**Ca2FeMoBi4 (P-4m2) and pressure: a step-by-step search for a wanted mean nearest-neighbour distance**

In this example we want to find the pressure at which the mean nearest-neighbour distance of Ca2FeMoBi4 (P-4m2) comes to 2.956 Å, within 0.003 Å. We answer this with calculations using MACE-MPA-0 in MACE. Only 0, 1.5, 3, 4.5 and 6 GPa are available as settings for the runs, and any answer must be chosen from among them.

A first run at 0 GPa gives us 3.025 Å. Because the current value is too high, we need to push it the other way. Here a basic physical fact helps: pressure usually brings the atoms closer together. Following it, we choose 1.5 GPa and obtain 3.004 Å. A straight line through the last two runs reaches the target at about 4.9 GPa. The nearest setting available is 4.5 GPa, and it gives 2.970 Å. The last two runs define a straight line that crosses the target at around 5.7 GPa. At 6 GPa, the closest setting to that, the result is 2.955 Å. This is close enough to 2.956 Å to count as a match, so no further runs are needed. In total we made four runs.